**Matching a required formation energy within a set of crystals of three elements**

A formation energy of -2.91 eV/atom, with a tolerance of 0.09 eV/atom, is to be found among 9 crystals of three elements. Each candidate is calculated separately with MS0 in VASP. For each candidate, mean nearest-neighbour distance is already known from earlier calculations and is listed here:

| candidate | mean nearest-neighbour distance (Å) |
|---|---|
| TaNbN2 (P-6) | 2.08 |
| ScGaO3 (R-3c) | 1.98 |
| YGaO3 (R-3c) | 2.02 |
| ZrTiGe (P4/nmm) | 2.64 |
| HfTi3Se8 (P1) | 2.57 |
| Ti2N2O (Cmc2_1) | 1.85 |
| LaGaO3 (R-3c) | 2.07 |
| ZrTiO4 (I-4m2) | 1.99 |
| HfRu2Si2 (I4/mmm) | 2.47 |

Earlier results for crystals of three elements indicate that those with a larger mean nearest-neighbour distance mostly have a higher formation energy, and the choice was guided by this. Starting with ZrTiO4, a value of -3.48 eV/atom is found. The value is too low. A candidate with a larger mean nearest-neighbour distance, TaNbN2 at 2.08 Å, was calculated next and yields -1.17 eV/atom. A straight line through the last two results puts the target at a mean nearest-neighbour distance of about 2.01 Å. Of the remaining candidates, YGaO3 comes nearest (2.02 Å), and it gives -2.87 eV/atom. This crystal is thus the one that was sought, found after three runs.